Calculations with GFN1-xTB (tblite 0.8.0) are used to find the biaxial strain in the (0001) plane that brings the minimum direct gap of WMoSe2S2 (P3m1) to 0.894 eV, within 0.020 eV. Calculations are available only at the following settings: 0, +1.5, +3 and +4.5 %.

An initial run at 0 % gives 1.277 eV. With the first result, obtained at the end of the range, exceeding the target, the remaining candidates all lie on one side. +1.5 % follows and yields 1.121 eV. Taking the last two results as linear gives about +3.7 % for the target. The nearest available setting is +3 %, with 0.991 eV. From a straight line through the last two runs, the target lies at about +4.1 %. The run at +4.5 %, the closest available setting, gives 0.884 eV. As this is within tolerance of the target value, no further runs are needed.